Which of 8 films that contain sulfur reaches a work function of 5.5 eV within 0.1 eV? I address this with r2SCAN calculations in the unnamed plane-wave code, one candidate after another. From earlier calculations, I have the following values of mean nearest-neighbour distance for the candidates.

| candidate | crystal structure | film | mean nearest-neighbour distance (Å) |
|---|---|---|---|
| Mo10S2O13(10-11) | – | 10 Å, S at the surface | 2.06 |
| Ta2CS(11-20) | R-3m | 8.1 Å | 2.24 |
| TiS(10-10) | NiAs type | 5.6 Å | 2.42 |
| Zr4S3N(10-10) | – | 12 Å, N at the surface | 2.48 |
| CuAsS(001) | Pnma | 8.0 Å | 2.20 |
| Zr4SeS3(10-10) | – | 12 Å, Se at the surface | 2.58 |
| KBiS2(10-10) | R-3m | 6.0 Å | 2.71 |
| Sn2SeS(11-20) | R-3m | 6.3 Å | 2.77 |

I guide the selection by a trend seen in earlier results for films that contain sulfur: a larger mean nearest-neighbour distance mostly comes with a smaller work function.

KBiS2(10-10) is calculated first and gives 2.9 eV. The result falls short of the target. I therefore choose Mo10S2O13(10-11), whose mean nearest-neighbour distance is smaller at 2.06 Å, and obtain 5.5 eV. This crystal matches the target of 5.5 eV within the tolerance, so it is the one I was looking for. The search took two runs.